### Search over pressure for a prescribed change in volume per atom in BaSrZr2O6 (R3m)

Target: a change in volume per atom of -7.69 % (tolerance 0.30 %) for BaSrZr2O6 (R3m), adjusted through the pressure. Method: r2SCAN, the unnamed code. Within this data set, the setting takes the values 5, 10, 15 and 20 GPa only.

At 10 GPa, the first calculation yields -5.35 %. Too high. With only one run, the direction is unknown, so 20 GPa was tried next. The result is -9.44 %. A linear estimate based on the last two runs gives about 15.7 GPa. Of the available settings, 15 GPa is closest. It yields -7.51 %. The deviation from the target of -7.69 % is within the tolerance, and the search ends after three runs.

Table of all runs, in order of execution:

| pressure (GPa) | change in volume (%) |
|---|---|
| 10 | -5.35 |
| 20 | -9.44 |
| 15 | -7.51 |